The question is which biaxial strain in the (001) plane brings the mean nearest-neighbour distance of HfCo2Si2 (I4/mmm) to 2.343 Å, within 0.002 Å. It is answered with PET-OMat-S in UPET. Values are available at -2.4, -1.2, 0, +1.2 and +2.4 %. Other settings have no entries.

The search begins at 0 %, with a result of 2.365 Å.

The last value was too high. It is known that stretching a crystal usually moves its atoms apart. The next run therefore uses -1.2 %, and the result is 2.354 Å.

The last two runs give a linear estimate of about -2.4 %. The next run is at -2.4 %, the nearest available setting. It gives 2.343 Å.

The target is met within the tolerance. The search ends after three runs.